This entry documents a search among 14 films that contain indium for an ionisation energy of 6.57 eV (tolerance 0.05 eV), evaluating candidates individually with PBE in GPAW. Each candidate's mean nearest-neighbour distance has already been calculated. The values are given in the table below.

| candidate | crystal structure | film | mean nearest-neighbour distance (Å) |
|---|---|---|---|
| InCuSeS(11-20) | R3m | 6.0 Å | 2.36 |
| GaIn2Sb2As(11-20) | P3m1 | 6.7 Å | 2.67 |
| AlIn4As5(010) | Cm | 6.5 Å | 2.59 |
| AlGaInAs3(010) | Imm2 | 6.2 Å | 2.52 |
| InTlI2(010) | – | 12 Å, Tl at the surface | 3.37 |
| AlInAsP(11-20) | R3m | 8.2 Å | 2.45 |
| In5As2P3(100) | Imm2 | 6.4 Å | 2.58 |
| AlIn5N6(10-10) | P31m | 15.8 Å | 2.05 |
| In2O3(10-11) | R-3c | 9.2 Å | 2.08 |
| AlGa3InAs5(010) | Cm | 6.2 Å | 2.50 |
| Al2InAs3(11-20) | P3m1 | 8.3 Å | 2.49 |
| InAs(110) | zinc blende | 10.8 Å | 2.66 |
| AlIn2SbAs2(100) | Imm2 | 8.7 Å | 2.60 |
| Sc2InN3(110) | I4/mmm | 6.9 Å | 2.22 |

The choice of candidate is guided by earlier results for films that contain indium: where the mean nearest-neighbour distance is larger, the ionisation energy is mostly lower. The first calculation, for InCuSeS(11-20), yields 4.86 eV. Since the result is below target, In2O3(10-11) is chosen for its smaller mean nearest-neighbour distance of 2.08 Å. It gives 6.59 eV. The search therefore ends with this crystal, having required two runs in total.